The question is at which pressure the density of Ge9Sn (Imm2) reaches 5.41 g/cm³, within 0.02 g/cm³. It is answered by GFN1-xTB calculations in tblite. Runs can be performed at the following settings only: 0, 2, 4 and 6 GPa.

At 0 GPa, a value of 5.13 g/cm³ is found in the first run. Because pressure raises the density, a value that is too low indicates on which side the next setting should lie. The setting 2 GPa was taken and yielded 5.27 g/cm³. The last two runs are joined by a straight line, which meets the target at about 4.0 GPa. The nearest setting, 4 GPa, gives 5.40 g/cm³. Since the tolerance is satisfied, the search stops at this point, after three runs.